The aim was a uniaxial stress of 1.50 GPa for LiTaO3 (R3c), within 0.30 GPa, by varying the strain along [11-20] under uniaxial stress. Calculations used PBE in the unnamed plane-wave code. Only -1.5, -0.75, +0.75 and +1.5 % are available as settings for the runs.

The first run, at -1.5 %, gives -2.92 GPa. It is known that more stretching needs more tensile stress. The result so far was too low, so the next setting was -0.75 %. This gave -1.45 GPa. From a straight line through the last two results, the target lies at about +0.76 %. At +0.75 %, the closest setting, the value is 1.43 GPa. At +0.75 %, the value of 1.43 GPa meets the target of 1.50 GPa.